We search 16 crystals of space group P2/m for one with a maximum zone-centre phonon frequency without LO shift of 675.9 cm⁻¹. A deviation of up to 20.0 cm⁻¹ is accepted. Each candidate is calculated in turn with PET-MAD-S 1.6 in UPET.

For each candidate, earlier calculations provide the bulk modulus. The table collects these values.

```
candidate,bulk modulus (GPa)
Y2ScAlN4,174.7
TiMo3N4,266.6
HfNbMo2,152.4
Al3SbAs2,77.1
Ta2NbWO8,255.4
ScVMo2,163.4
Na2LiSc3S6,76.6
Ti8CN3,195.8
TiNbRu2O8,217.9
Ti3WO8,222.8
MgInS2I,33.7
Hf3Ti3CN5,237.1
W3Mo5,204.1
NbVMo2O8,233.9
Cs5RbBr6,13.8
In3SbAs2,59.0
```

We use a rule from earlier results for crystals of space group P2/m. In these crystals, the maximum zone-centre phonon frequency without LO shift mostly rises with the bulk modulus. So a higher bulk modulus points to a higher maximum zone-centre phonon frequency without LO shift.

First, NbVMo2O8 is calculated. Its maximum zone-centre phonon frequency without LO shift is 697.3 cm⁻¹.

This result is too high. A crystal with a lower bulk modulus is tried next. That is Ti3WO8, with a bulk modulus of 222.8 GPa. It gives 730.9 cm⁻¹.

Against the rule of thumb, Ti3WO8 moved the value away from the target. The bulk modulus is therefore not the only thing that matters. The search proceeds. Since the result is too high, the next candidate has a lower bulk modulus. It is Ti8CN3, whose bulk modulus is 195.8 GPa. The calculation gives 657.6 cm⁻¹.

The result lies within the tolerance. So this is the crystal sought.